Searching crystals of three elements for a target elastic constant C12

Among 13 crystals of three elements, we seek one whose elastic constant C12 is 82 GPa, to within 4 GPa. Runs in UPET with PET-OMat-S give the elastic constant C12 candidate by candidate. The table lists the mean nearest-neighbour distance of every candidate, taken from earlier calculations.

```
candidate                  mean nearest-neighbour distance (Å)
Ti6ZnNi (Pm-3)                                            2.53
MgCuBi (P4/nmm)                                           2.81
AlCoCu2 (R-3m)                                            2.55
Hf2TaC3 (P-3m1)                                           2.28
Al4As3P (R3m)                                             2.44
Ge2SnPb (P3m1)                                            2.73
NaZnH3 (cubic perovskite)                                 2.00
HfNbGe2 (R-3m)                                            2.66
Ti6SeS5 (P-6m2)                                           2.49
Al5Co4Pt (P4/mmm)                                         2.50
CaV2As2 (P-3m1)                                           2.59
LiAgSe (half-Heusler)                                     2.72
RuWO4 (P-42_1m)                                           1.98
```

For crystals of three elements, earlier results link a larger mean nearest-neighbour distance to a lower elastic constant C12 in most cases. The search uses this to pick candidates. The first calculation treats MgCuBi and yields 27 GPa. The value is too low. Next comes AlCoCu2, with a smaller mean nearest-neighbour distance of 2.55 Å, and it gives 112 GPa. From a straight line through the last two points, the target falls at a mean nearest-neighbour distance of about 2.64 Å. We take HfNbGe2 (2.66 Å), the nearest one left, and get 83 GPa. The value falls within the tolerance, which makes this the crystal the search looks for.